### The density of crystals that contain tellurium and the choice of a crystal

The search covers 10 crystals that contain tellurium, with a density of 4.08 g/cm³, within 0.09 g/cm³, as the aim. One candidate at a time is calculated with PET-OMAD-S in UPET. The candidates and their known mean atomic mass are these:

```
candidate           mean atomic mass (u)
ZnCdHgTe3 (Cm)                       127
KLaTe2 (R-3m)                        108
LiSbTe2 (R-3m)                        96
ScCuTe2 (R-3m)                        91
Cd2TeS (Pmn2_1)                       96
Al4TeSeC2 (R3m)                       42
NaAlTe2 (I4/mcm)                      76
Zn5Te2Se2S (R3m)                      77
Mg2ZnCd2HgTe6 (C2)                   109
Mg3CdTe2Se2 (Pm)                      75
```

The choice is guided by earlier results for crystals that contain tellurium, in which the density is mostly higher where the mean atomic mass is higher.

For ScCuTe2, the first candidate, the density comes out as 6.51 g/cm³. Since the result lies above the target, the next candidate should have a lower mean atomic mass. The choice is Mg3CdTe2Se2 (75 u), giving 4.14 g/cm³. With this value inside the tolerance, the search is complete after two runs.